Using PET-MAD-S 1.6 in UPET 0.3.1, we look for the biaxial strain in the (001) plane that brings the strain normal to the plane of ZnSnAsP (I2_12_12_1) to −2.160 %, within 0.200 %. Any answer must be taken from the settings that can actually be run, which are -2, -1, +1 and +2 %.

A first calculation at −1 % yields 0.939 %. The current value is too high. It is known that a crystal that is stretched in a plane usually gets thinner across it, so +2 % is the sensible next step. The run at +2 % gives −2.068 %. That is close enough to the target of −2.160 %, and the search stops after two runs.